SevenNet-l3i5 calculations in SevenNet, one candidate at a time, are used to find which of 10 crystals that contain lutetium reaches an elastic constant C11 of 195.2 GPa within 9.0 GPa.

The volume per atom of each candidate is known from earlier calculations, as listed below.

| candidate | volume per atom (Å³) |
|---|---|
| LuS (rock salt) | 19.490 |
| LuH2 (fluorite) | 10.560 |
| LuAlIn2O6 (R3) | 12.021 |
| LuYCu2 (Heusler) | 20.227 |
| LuScAl2O6 (P3m1) | 11.918 |
| Li2Lu (cubic Laves) | 22.162 |
| LuAl2 (cubic Laves) | 19.430 |
| LuScAlBiO6 (R3) | 12.393 |
| LaLuAl2O6 (P-3m1) | 12.511 |
| Lu2BiN (P4/nmm) | 21.864 |

The choice is guided by earlier results for crystals that contain lutetium: those with a larger volume per atom mostly have a lower elastic constant C11. The calculation begins with Lu2BiN and yields 66.7 GPa. Too low. A smaller volume per atom is needed, so LaLuAl2O6 (volume per atom 12.511 Å³) is calculated, giving 202.2 GPa. LaLuAl2O6 satisfies the target of 195.2 GPa, giving 202.2 GPa.